Finding the share of Na replaced by Rb that gives NaBr (rock salt) a chosen mean nearest-neighbour distance

At what share of Na replaced by Rb does the mean nearest-neighbour distance of NaBr (rock salt) reach 2.9834 Å, within 0.0200 Å? Calculations with PBE+D4 in CP2K 2026.2 answer this. The choice of setting is limited to 0, 25, 50, 75 and 100 %.

Start at 50 %. This gives 3.2992 Å.
This is too high. With a single run the direction is unknown, so we test 0 % and get 2.9952 Å.
That is within the tolerance, so no further run is needed. Total: two runs.